Search for a target change in volume per atom among silver-doped crystals

Which of 13 silver-doped crystals has a change in volume per atom of 1.551 %, within 0.100 %? The change in volume per atom is calculated for one candidate at a time with MACE-MPA-0 in MACE.

From earlier calculations, the candidates have the following distances to the site's neighbours.

| candidate | crystal structure | defect | mean distance to neighbours (Å) |
|---|---|---|---|
| LuScPt2Bi2 | R3m | Ag-doped, cell of 24 atoms | 2.937 |
| ZnS | wurtzite | Ag-doped, cell of 36 atoms | 2.509 |
| Au | fcc | Ag-doped, cell of 27 atoms | 2.940 |
| Si3GeO8 | Cmmm | Ag-doped, cell of 48 atoms | 2.022 |
| Rh | fcc | Ag-doped, cell of 27 atoms | 2.751 |
| SrTiO3 | cubic perovskite | Ag-doped, cell of 40 atoms | 2.841 |
| YZnGaO4 | R3m | Ag-doped, cell of 28 atoms | 2.272 |
| Mg3Al2O6 | R3m | Ag-doped, cell of 44 atoms | 2.216 |
| LiHg | CsCl type | Ag-doped, cell of 32 atoms | 2.850 |
| Rh3W | P6_3/mmc | Ag-doped, cell of 24 atoms | 2.764 |
| MgNi2O4 | I4_1/a | Ag-doped, cell of 28 atoms | 2.136 |
| SiGeO4 | Cmmm | Ag-doped, −2.25% biaxial strain in the (001) plane, cell of 24 atoms | 2.004 |
| PtIr3 | Cmmm | Ag-doped, cell of 32 atoms | 2.752 |

Earlier results for silver-doped crystals show that those with a larger distance to the site's neighbours mostly have a smaller change in volume per atom, which guides the choice of candidates.

The first calculation, of Ag-doped SrTiO3, yields −0.330 %. Since the value is too low, Ag-doped YZnGaO4 follows, with its smaller distance to the site's neighbours of 2.272 Å. The result is 2.320 %. A straight line through the last two results puts the target at a distance to the site's neighbours of about 2.437 Å. Of those left, Ag-doped ZnS comes nearest (2.509 Å) and gives 1.565 %. This crystal meets the criterion, and the search concludes after three runs.